Calculations with optB86b-vdW in VASP are used to find, among 12 crystals that contain sulfur, one with a formation energy of -0.90 eV/atom within 0.03 eV/atom. Each calculation treats a single candidate.

Known values of the mean atomic mass for the candidates are as follows.

| candidate | mean atomic mass (u) |
|---|---|
| Cd5Se3S2 (I-4m2) | 86.3 |
| Zn2AlAgS4 (I-42m) | 49.2 |
| Mg2Zn3SeS4 (R3m) | 45.2 |
| Zn3GeTeSe2S (Pm) | 73.3 |
| GeSeS (P3m1) | 61.2 |
| Zn3PbTeSe2S (Pm) | 90.1 |
| Sb4Te3S3 (C2/m) | 96.6 |
| ReWS4 (P-3m1) | 83.0 |
| PtSeS (P3m1) | 102.0 |
| Zn5Se3S2 (I-4m2) | 62.8 |
| Ga4Te2SeS (P3m1) | 80.6 |
| TaVS5 (P2_1/m) | 56.0 |

In earlier results for crystals that contain sulfur, the mean atomic mass and the formation energy mostly rise together, a higher mean atomic mass corresponding to a higher formation energy. This trend directs the search.

The first calculation, for TaVS5, yields a formation energy of -0.71 eV/atom.

The result exceeds the target. The next candidate is therefore Mg2Zn3SeS4, whose mean atomic mass is lower at 45.2 u. Its result is -1.09 eV/atom.

By a linear estimate, the target corresponds to a mean atomic mass of about 50.6 u. The candidate nearest to this, Zn2AlAgS4 at 49.2 u, yields -0.88 eV/atom.

The crystal thus meets the target of -0.90 eV/atom, and no further candidate is examined.